The search covers 9 films with (110) faces. Electron affinity is calculated successively with HSE06 in VASP until a value within 0.100 eV of 1.768 eV is found. Structure relaxation was carried out with PBEsol prior to the calculations reported here. The band gap of each candidate is known from earlier calculations:

```
candidate,crystal structure,film,band gap (eV)
ZnCdTe2(110),I-42d,6.7 Å,2.3
ZrNF(110),half-Heusler,5.5 Å,3.7
Al3Sb2P(110),Cmc2_1,12.5 Å,1.9
GaCuSe2(110),I-42d,5.9 Å,1.4
BN(110),–,"8 Å, B at the surface",3.9
SrF2(110),fluorite,14.3 Å,7.1
Sc2Al5N7(110),–,"11 Å, Sc at the surface",2.4
KH(110),rock salt,4.0 Å,3.4
SiGe(110),zinc blende,"7.9 Å, H-capped",1.9
```

For films with (110) faces, earlier results indicate that the electron affinity is mostly smaller where the band gap is larger. Candidates are selected accordingly. For KH(110), the first candidate, the calculation gives 0.843 eV. Since the value is below the target, ZnCdTe2(110) is chosen for its smaller band gap (2.3 eV). Result: 3.409 eV. Fitting a straight line to the last two points gives a band gap of about 3.0 eV. Sc2Al5N7(110), at 2.4 eV, is the nearest match left. It yields 1.702 eV. This is the crystal being searched for, and the search ends.